# Adjusting share of Ir replaced by Co to reach a target density in Ir (fcc)

Goal: find the share of Ir replaced by Co at which the density of Ir (fcc) equals 17.1 g/cm³ to within 0.7 g/cm³. Method: PBEsol calculations in GPAW 26.7.0. Only the following settings can be used in a run: 0, 25, 50, 75 and 100 %.

The first setting tried is 25 %, which gives 20.1 g/cm³. The value is above the target. With only one run we cannot tell which way to move, so we try 75 %. The result is 13.6 g/cm³. The linear estimate from the last two runs is about 48 %. At 50 %, the nearest available setting, the result is 17.1 g/cm³. The value is close enough to the target of 17.1 g/cm³, so no further run is needed.